Which of 12 crystals of two elements has a maximum zone-centre phonon frequency without LO shift of 767.30 cm⁻¹, within 20.00 cm⁻¹? I calculate the maximum zone-centre phonon frequency without LO shift with RPBE in Quantum ESPRESSO, one candidate at a time. Before starting, I list the mean nearest-neighbour distance of the candidates, which earlier calculations have already provided.

| candidate | mean nearest-neighbour distance (Å) |
|---|---|
| NbN (rock salt) | 2.218 |
| GaRu (CsCl type) | 2.638 |
| InP (zinc blende) | 2.601 |
| InSb (zinc blende) | 2.904 |
| CdO (rock salt) | 2.416 |
| HfN (rock salt) | 2.282 |
| GaIr (CsCl type) | 2.661 |
| SiSn (zinc blende) | 2.647 |
| WSi2 (I4/mmm) | 2.619 |
| SiC (zinc blende) | 1.899 |
| SiO2 (rutile) | 1.776 |
| InAs (zinc blende) | 2.707 |

Among crystals of two elements, earlier results show that a larger mean nearest-neighbour distance mostly comes with a lower maximum zone-centre phonon frequency without LO shift. So I use the mean nearest-neighbour distance to decide which candidate to try.

For WSi2, the first candidate, I get a maximum zone-centre phonon frequency without LO shift of 430.91 cm⁻¹. I need a higher value, so I go to a crystal with a smaller mean nearest-neighbour distance. For NbN, with 2.218 Å, I get 361.12 cm⁻¹. The result for NbN moved away from the target, against the rule of thumb, so mean nearest-neighbour distance is not all that counts. I continue the search. I need a higher value, so I go to a crystal with a smaller mean nearest-neighbour distance. For SiO2, with 1.776 Å, I get 893.03 cm⁻¹. I draw a straight line through the last two points and read off a mean nearest-neighbour distance of about 1.880 Å. Among those left, SiC (1.899 Å) is nearest, and I get 771.46 cm⁻¹. It matches the target of 767.30 cm⁻¹ within the tolerance, so this is the crystal I was looking for.